## A crystal with the wanted bulk modulus among crystals that contain tin

Which of 12 crystals that contain tin has a bulk modulus of 141.84 GPa, to within 5.00 GPa? I answer it with SevenNet-l3i5 in SevenNet, one candidate after another.

The formation energy of each candidate is known from earlier calculations and appears in the table below.

```
candidate   structure  formation energy (eV/atom)
Ti2Ga2GeSn       P4mm                     −0.3956
Ti4Cr2AlSn       R-3m                     −0.2135
Li2SnTeO6          R3                     −1.5459
Si3SnO8            P2                     −2.2241
RbLaSn2O6      P4/mmm                     −2.0941
InCuAgSn       Pmn2_1                      0.0579
ZrGe3Sn4         P3m1                      0.1484
MgTiSnO5       Cmc2_1                     −2.4134
ZrGeSn2O8          Pm                     −2.0103
Cu5AgSn2         Amm2                      0.0354
Ti2SnPb3O9      P-3m1                     −1.9811
Ta6SnSb          Pm-3                     −0.0788
```

Earlier results for crystals that contain tin show that those with a higher formation energy mostly have a lower bulk modulus, and I use that to guide the choice.

The first candidate is InCuAgSn, with a bulk modulus of 58.92 GPa.

That is too low, so I take a crystal with a lower formation energy next: Li2SnTeO6, whose formation energy is −1.5459 eV/atom. It gives 121.57 GPa.

A linear estimate places the target at a formation energy near −2.0648 eV/atom. Among the remaining crystals, RbLaSn2O6 with −2.0941 eV/atom is closest. It gives 144.52 GPa.

It falls within the tolerance, so this crystal is the one, found after three runs.